Finding a crystal with a target band gap among crystals of space group Cm

We search 10 crystals of space group Cm for a band gap of 3.05 eV, within 0.10 eV, and calculate the band gap for one candidate at a time with rSCAN in VASP 6.6.1. For the geometry, we rely on a prior relaxation with r2SCAN.

The table below lists the known mean atomic mass of each candidate.

```
candidate      mean atomic mass (u)
Al6Sb5As                       70.5
ZrHf3Si8                       70.9
HfIn4Si2GeO14                  45.0
MgZn4O5                        36.6
Nb3V2N5                        45.1
Al4BP5                         27.4
HfTiO4                         48.4
Si5Ge2Sn2C                     53.5
HfAl4Si2GeO14                  29.1
HfGa4Si2GeO14                  36.8
```

The choice follows a trend from earlier results. In crystals of space group Cm, the band gap is mostly smaller when the mean atomic mass is higher.

We begin the search with Si5Ge2Sn2C. Its band gap comes out as 0.00 eV. Because the result is too low, we move to a lower mean atomic mass and choose HfAl4Si2GeO14 (29.1 u). Its result is 4.64 eV. We fit a straight line to the last two results and obtain a mean atomic mass of about 37.5 u for the target. The closest remaining candidate, HfGa4Si2GeO14 with 36.8 u, gives 3.57 eV. Because the result is too high, we move to a higher mean atomic mass and choose HfIn4Si2GeO14 (45.0 u). Its result is 3.08 eV. This matches 3.05 eV within the tolerance, so the search ends here after four runs.